To find which of 10 films that contain potassium reaches a surface energy of 0.72 J/m² within 0.03 J/m², the candidates are calculated one by one with MACE-MPA-0 in MACE.

The table below lists the mean nearest-neighbour distance of each candidate, taken from earlier calculations.

| candidate | crystal structure | film | mean nearest-neighbour distance (Å) |
|---|---|---|---|
| KLaC2O6(010) | C2/m | 10.1 Å | 1.55 |
| KEuAl2Au2(010) | Cm | 7.3 Å | 2.81 |
| KBiS2(11-20) | R-3m | 6.2 Å | 2.89 |
| K2Zn6O7(110) | P4_2/mnm | 7.7 Å | 2.03 |
| K2SnTe3(001) | Cmce | 4.4 Å | 3.03 |
| KLaPdO3(100) | C2/m | 19.6 Å | 2.24 |
| KNa2AuO2(001) | Pnnm | 4.0 Å | 2.15 |
| KNaTe(001) | Pnma | 13.9 Å | 3.21 |
| KLaNb2O6(100) | I-42m | 8.5 Å | 2.10 |
| KI(001) | rock salt | 14.4 Å | 3.57 |

Within films that contain potassium, earlier results show that the surface energy is mostly lower where the mean nearest-neighbour distance is larger. This tendency guides the selection. First, K2SnTe3(001) is calculated, giving a surface energy of 0.14 J/m². To bring the value up, the next candidate is KLaC2O6(010), whose mean nearest-neighbour distance is smaller at 1.55 Å. The result is 0.78 J/m². With the value too high, K2Zn6O7(110) follows, having a larger mean nearest-neighbour distance of 2.03 Å. It gives 0.80 J/m². The result for K2Zn6O7(110) moved away from the target, against the rule of thumb, so mean nearest-neighbour distance is not all that counts. The search continues. Since the value is too high, a crystal with a larger mean nearest-neighbour distance is chosen next. This is KLaPdO3(100), with 2.24 Å, and it gives 0.54 J/m². Drawing a straight line through the last two results places the target near a mean nearest-neighbour distance of 2.09 Å. The closest remaining candidate is KLaNb2O6(100), with 2.10 Å, which yields 0.72 J/m². Here the tolerance is met, and this crystal is the one that was looked for.